This entry records a search for the strain along [0001] under uniaxial stress that brings the transverse strain of AlCuO2 (R-3m) to −0.46 %, with a tolerance of 0.05 %. Each run uses PBEsol in VASP. The settings open to calculation are limited to -2, -1, +1 and +2 %.

The search begins at −2 %, which gives 0.55 %.

At this stage the result is too high. It is known that a crystal that is stretched in one direction usually shrinks across it, so the search moved to −1 %, which gave 0.26 %.

Still short of the target, though in the right direction. Going further, to +2 %, gives −0.45 %.

As this is within the tolerance around the target, the search ends.

All runs described above are listed below in the order in which they were carried out.

| strain (%) | transverse strain (%) |
|---|---|
| −2 | 0.55 |
| −1 | 0.26 |
| 2 | −0.45 |